**Dependence of the density of CaSi (Cmcm) on pressure**

At what pressure does the density of CaSi (Cmcm) reach 2.51 g/cm³ within 0.02 g/cm³? Runs with PBEsol in VASP settle this. Calculations are available only at 0, 2, 4, 6 and 8 GPa, so the answer must be chosen from these settings.

A first calculation at 8 GPa yields 2.74 g/cm³. The value so far is too high. Since pressure raises the density, the next run uses 4 GPa, which gives 2.61 g/cm³.

A straight line through the two latest results gives about 0.9 GPa for the target. The nearest available setting, 0 GPa, yields 2.45 g/cm³. A linear estimate places the target at about 1.5 GPa. At 2 GPa, the nearest available setting, the result is 2.54 g/cm³. Neither 0 GPa nor 2 GPa reaches 2.51 g/cm³ within the tolerance, although their results enclose it and the two settings are neighbours. The better of them is 2 GPa, giving 2.54 g/cm³. A straight line between their results meets the target at about 1.3 GPa.